To find which of 10 crystals that contain germanium came to an effective hole mass of 0.99 mₑ, within 0.05 mₑ, candidates were calculated singly in the unnamed plane-wave code with rVV10. Earlier calculations had given the band gap for each candidate, listed in the table below.

| candidate | structure | band gap (eV) |
|---|---|---|
| Ge4SeS3 | Pm | 1.2 |
| CdGe2Cl6 | P-3m1 | 2.5 |
| Ge4Se3S | R3m | 0.4 |
| GeSnBi2Sb2S8 | R3m | 0.6 |
| GeBiSbTe4 | R-3m | 0.4 |
| Si7GeC8 | P3m1 | 2.1 |
| ZnGeO2 | P2_1/m | 1.0 |
| Si3GeS8 | I-42m | 1.0 |
| InGeSb3S7 | P3m1 | 0.6 |
| GeSnBi4Te8 | P-1 | 0.4 |

Among crystals that contain germanium, a larger band gap had mostly gone with a larger effective hole mass in earlier results. The choice was guided by this.

The search began with CdGe2Cl6, which gave 2.31 mₑ. The value lay above the target, so Si3GeS8, with a smaller band gap (1.0 eV), followed. It gave 0.98 mₑ. As this crystal met the target of 0.99 mₑ, it was taken as the result of the search.